# Searching crystals that contain titanium for a given density of states near the Fermi level

Which of these 12 crystals that contain titanium has a density of states near the Fermi level of 0.907 states/eV per atom, within 0.030 states/eV per atom? We find out by calculating one candidate after another with PBE in SIESTA. Known volumes per atom of the candidates, from earlier calculations:

\begin{tabular}{lr}
\hline
candidate & volume per atom (Å³) \\
\hline
Hf2TiVN4 (P2/m) & 10.7 \\
TiWN (Cmmm) & 12.4 \\
Ti2AlCu (Cmmm) & 15.4 \\
Ti2CuIr (P4/mmm) & 14.7 \\
TiTaNb2 (P4mm) & 17.9 \\
ZrTi2VSi4 (Pmmm) & 15.2 \\
HfTiSi4 (F222) & 15.3 \\
Ti2AlRu (P4/mmm) & 15.5 \\
Ti2CN (R-3m) & 9.9 \\
HfTi3N4 (Cmmm) & 10.3 \\
Ba2TiTaO6 (P4/mmm) & 13.6 \\
TiIn (R-3m) & 20.2 \\
\hline
\end{tabular}

Earlier results for crystals that contain titanium show that those with a larger volume per atom mostly have a higher density of states near the Fermi level. That guides the choice here. Starting with Hf2TiVN4, we get a density of states near the Fermi level of 0.401 states/eV per atom. Too low, so we go to a larger volume per atom: Ti2CuIr (14.7 Å³), which gives 0.919 states/eV per atom. That settles it. This crystal is the one looked for.